Among 16 crystals of three elements, a crystal is sought whose volume per atom equals 29.88 Å³, within 0.50 Å³. Each candidate is calculated in turn with PBE+U in VASP 6.6.1.

The table below gives the mean atomic mass of each candidate, which is available in advance.

| candidate | structure | mean atomic mass (u) |
|---|---|---|
| Ca3Cr2O6 | I4/mmm | 29 |
| K3NiF5 | P4/mbm | 30 |
| Zr2Ni3O8 | C2/c | 37 |
| CoSbO3 | Pnma | 46 |
| Mn9Ag2O19 | C2/m | 34 |
| Ba4VO6 | R-3c | 63 |
| EuMgF4 | Cmcm | 42 |
| Eu3Al2P4 | C2/c | 70 |
| Li4VO4 | Cmcm | 16 |
| Mn2W2O7 | C2/m | 54 |
| VIr2O6 | P4_2/mnm | 59 |
| Fe2RhO4 | spinel | 40 |
| SrMn2F8 | I422 | 32 |
| Sr2EuIn7 | Cmcm | 113 |
| ScNi2F8 | I-42m | 29 |
| EuAl7Cu3 | R-3c | 48 |

Previous results show a trend within crystals of three elements: a higher mean atomic mass mostly goes with a larger volume per atom. The search uses this to choose. The first candidate is EuAl7Cu3, with a calculated volume per atom of 16.96 Å³. Because the last result is too low, Sr2EuIn7 is chosen next for its higher mean atomic mass, 113 u. It yields 30.16 Å³. Since its value falls within the tolerance, this crystal is the one sought.